**Finding the thickness of a film with (100) faces that gives Ta2AsP (Imm2) the wanted mean nearest-neighbour distance**

This entry tracks the search for the thickness of a film with (100) faces that brings the mean nearest-neighbour distance of Ta2AsP (Imm2) to 2.4877 Å, within 0.0007 Å, using PBEsol calculations in Quantum ESPRESSO. Keep in mind that results exist only at 5, 6.7, 8.4 and 10.1 Å.

The first run, at 8.4 Å, gives 2.4828 Å. Too low so far. To see which way the value moves, we add a run at 5 Å, which gives 2.4745 Å. Wrong direction. A run on the other side, at 10.1 Å, comes out at 2.4876 Å. That counts as a match for the target, and the search ends here after three runs.